### Crystals of space group R3: screening by formation energy

This entry searches 11 crystals of space group R3 for a formation energy of -1.8842 eV/atom within 0.0800 eV/atom. Each candidate is calculated in turn with PBE in SIESTA.

The following values of volume per atom come from earlier calculations on the candidates.

| candidate | volume per atom (Å³) |
|---|---|
| Nb3AlCuMo3 | 16.14 |
| Zn2GePbO6 | 11.61 |
| NaLiMgC2O6 | 10.57 |
| Co3WSi3Ge | 12.58 |
| Ni3PdSi4 | 12.39 |
| PdPt3BiSb7 | 24.23 |
| Li2TaNbS6 | 19.58 |
| Ru4Ge3C | 14.08 |
| Co6PdPtSi8 | 11.86 |
| NiRu3Si4 | 12.87 |
| LuScAl2O6 | 10.28 |

Earlier results for crystals of space group R3 show that those with a larger volume per atom mostly have a higher formation energy. This trend guides the choice of candidates, and it applies only to crystals of space group R3.

Co3WSi3Ge comes first and gives -0.2513 eV/atom. The next candidate, LuScAl2O6, has a smaller volume per atom of 10.28 Å³ and gives -3.2501 eV/atom. The last two results, joined by a straight line, point to a volume per atom of about 11.33 Å³. Of the remaining crystals, Zn2GePbO6 (11.61 Å³) is nearest, with -1.2524 eV/atom. Linear estimate: a volume per atom of about 11.19 Å³. The nearest remaining candidate, NaLiMgC2O6 (10.57 Å³), gives -1.9333 eV/atom. With this result the crystal meets the target of -1.8842 eV/atom, after four runs in all.